## Locating the biaxial strain in the (001) plane at which ScPO4 (I4_1/amd) attains a prescribed in-plane stress

We ask what biaxial strain in the (001) plane brings the in-plane stress of ScPO4 (I4_1/amd) to -1.291 GPa, allowing a deviation of 0.200 GPa. The answer is sought through calculations with PET-OMat-S in UPET. The calculations, however, can be carried out only at the settings -1, -0.5, +0.5 and +1 %, and the answer must therefore be sought among these values.

Starting at +0.5 %, one obtains 1.091 GPa.
It is known that more stretching needs more tensile stress. With the current value too high, this fixes the side on which the search must continue, and the run with -0.5 % returned -1.167 GPa.
This meets the target -1.291 GPa within the tolerance, which concludes the search after two runs.